The question here is at which biaxial strain in the (001) plane the volume per atom of GaIn3Te4 (I422) reaches 33.7 Å³, within 0.1 Å³. We answer it with r2SCAN calculations in VASP 6.6.1. Only the settings 0, +1, +2 and +3 % can be computed, and the search is restricted to these values.

At 0 %, the first calculation gives 32.2 Å³. The result so far is too low, and stretching a crystal usually gives it more volume. On that basis the search continues with +2 %, which returns 33.2 Å³. A straight line through the last two runs reaches the target at about +3.0 %. The nearest available setting is +3 %, which gives 33.7 Å³. This is within the tolerance, so the search ends here.